Which of 12 crystals that contain aluminium has an elastic constant C33 of 161.80 GPa, within 10.00 GPa? I calculate the elastic constant C33 candidate by candidate with MACE-MPA-0+D3(BJ) in MACE. The table below lists the formation energy of each candidate, taken from earlier calculations.

\begin{tabular}{lrr}
\hline
candidate & structure & formation energy (eV/atom) \\
\hline
Ti2AlCuO6 & R3 & -2.733 \\
AlGaS3 & R32 & -0.894 \\
Al8Te3Se3S2 & P3m1 & -0.540 \\
Al2GaInO6 & P-3m1 & -2.549 \\
ScAl2InN4 & P3m1 & -1.146 \\
LaLuAl2O6 & P4/mmm & -3.493 \\
Al8Te2Se3S3 & P3m1 & -0.615 \\
Al3AsP2 & P3m1 & -0.528 \\
AlGa2AsP2 & P3m1 & -0.427 \\
AlInAg2O4 & P-6m2 & -1.590 \\
YSc2Al2N5 & R3m & -1.638 \\
ScAlGa2N4 & P-42m & -1.061 \\
\hline
\end{tabular}

I guide the choice by a trend seen in earlier results for crystals that contain aluminium: those with a higher formation energy mostly have a lower elastic constant C33. I begin with Al8Te2Se3S3 and obtain an elastic constant C33 of 28.50 GPa. The last value is too low. I continue with AlInAg2O4, whose formation energy of -1.590 eV/atom is lower, and get 395.19 GPa. The linear estimate points to a formation energy of about -0.969 eV/atom. I take AlGaS3, whose formation energy of -0.894 eV/atom is nearest among the remaining ones, and get 167.67 GPa. The result is close enough to 161.80 GPa, so this crystal is my answer.